Search of crystals of space group Pmm2 for a wanted Young's modulus

For 9 crystals of space group Pmm2, the aim was to find one with a Young's modulus of 57 GPa, within 10 GPa. The Young's modulus was obtained one candidate at a time, with PET-MAD-S 1.6 in UPET 0.3.1.

The table below gives the volume per atom for each candidate, as obtained in earlier calculations.

| candidate | volume per atom (Å³) |
|---|---|
| MgPbTeSe | 31.0 |
| W3MoSi7Ge | 13.5 |
| Si5Ge2Pb5 | 28.8 |
| Ga4SbAsP2 | 22.9 |
| Zn2Cd2TeSe2S | 26.2 |
| AlGaSbN | 18.2 |
| AlGaBiN | 19.4 |
| TiNbN2 | 10.3 |
| AlGaAsN | 16.1 |

The candidates were chosen with the help of earlier results for crystals of space group Pmm2, in which a larger volume per atom mostly goes together with a lower Young's modulus.

For AlGaSbN, the first candidate, the Young's modulus came out as 97 GPa. The result exceeded the target, and AlGaBiN, whose volume per atom was 19.4 Å³, was chosen for its larger volume per atom. It gave 75 GPa. Too high a result was obtained, and the next candidate, Zn2Cd2TeSe2S, was picked for its larger volume per atom of 26.2 Å³. Its result is 56 GPa. The target of 57 GPa is met within the tolerance, so this crystal is the one that was sought.